At which strain along [11-20] under uniaxial stress does the uniaxial stress of AlInTe2 (R-3m) reach 0.84 GPa, within 0.10 GPa? PET-MAD-S 1.6 calculations in UPET 0.3.1 answer this. The set of possible settings consists of -2.4, -1.2, +1.2 and +2.4 % and nothing in between.

We begin with +1.2 %. The result is 0.63 GPa. The current result is too low. We use the fact that more stretching needs more tensile stress and choose +2.4 % as the next setting. This run gives 1.23 GPa. We find no setting that satisfies the tolerance. The target 0.84 GPa falls between the results of the adjacent settings +1.2 % and +2.4 %. The nearer one is +1.2 %, at 0.63 GPa, and a straight line through both results crosses the target at about +1.6 %.